The aim here is to find the biaxial strain in the (0001) plane at which VWMo2S8 (P3m1) has a mean nearest-neighbour distance of 2.410 Å, within 0.002 Å. The mean nearest-neighbour distance was calculated with PBE+D3(BJ) in VASP 6.6.1. Only the settings -1.5, 0, +1.5 and +3 % are accessible in these calculations.

At 0 %, the first calculation yields 2.386 Å. At this point the value is too low. It is known that stretching a crystal usually moves its atoms apart. Following this, we chose +3 %, which gives 2.409 Å. This is within the tolerance, so the search is complete.